### Search over share of Ga replaced by Sc for a target volume per atom of AlGa3O6 (R3)

For AlGa3O6 (R3), the share of Ga replaced by Sc is sought at which the volume per atom equals 10.73 Å³ to within 0.10 Å³. The runs were made in VASP 6.6.1 with TPSS. Only the settings 0, 33.3, 66.7 and 100 % are available for the runs.

A first run was made at 0 %, giving 9.55 Å³. The first run used an extreme setting and gave too low a value. The search can therefore proceed in one direction only, and 66.7 % is selected next. The result is 10.38 Å³. A straight line through the last two runs reaches the target at about 95 %. The nearest available setting, 100 %, was run next and gave 10.95 Å³. Between the neighbouring settings 66.7 % and 100 %, the results pass the target of 10.73 Å³, yet neither is within the tolerance. It is estimated by linear interpolation that the target is reached at about 87 %. The closest value obtained is 10.95 Å³, with 100 %.